Candidates for a target formation energy among crystals that contain gallium

Question: which of 15 crystals that contain gallium has a formation energy of −0.299 eV/atom, within 0.020 eV/atom? The formation energy is calculated with MACE-MPA-0 in MACE, one candidate at a time.

The candidates and their mean nearest-neighbour distance, taken from earlier calculations:

\begin{tabular}{lrr}
\hline
candidate & structure & mean nearest-neighbour distance (Å) \\
\hline
GaPbBiTe4 & I-4m2 & 2.964 \\
LaSc2GaO6 & R3 & 2.065 \\
MgAl2Ga & I-4m2 & 2.930 \\
NbGaSi2 & P2\_1 & 2.609 \\
LiGa2Ni & Heusler & 2.559 \\
Ga3In2As5 & Imm2 & 2.532 \\
Ga3In5Sb4P4 & Pm & 2.577 \\
Ga2BiAs & R3m & 2.571 \\
AlGaFe2Co4 & P4/nmm & 2.479 \\
Al2Ga3AsP4 & Cm & 2.389 \\
Ga3SbAs4 & P3m1 & 2.529 \\
Al2Ga3InN6 & Cm & 1.942 \\
GdGa & R-3m & 3.043 \\
GaAgSeS & I2\_12\_12\_1 & 2.427 \\
ScGaAgPt & F-43m & 2.811 \\
\hline
\end{tabular}

Among crystals that contain gallium, a larger mean nearest-neighbour distance mostly goes with a higher formation energy, according to earlier results. The choice of the next candidate follows this trend.

First, Ga2BiAs is calculated, giving −0.106 eV/atom. Too high. Moving to a smaller mean nearest-neighbour distance, AlGaFe2Co4 (2.479 Å) is calculated next and gives −0.290 eV/atom. This crystal satisfies the tolerance for the target value −0.299 eV/atom, which ends the search after two runs.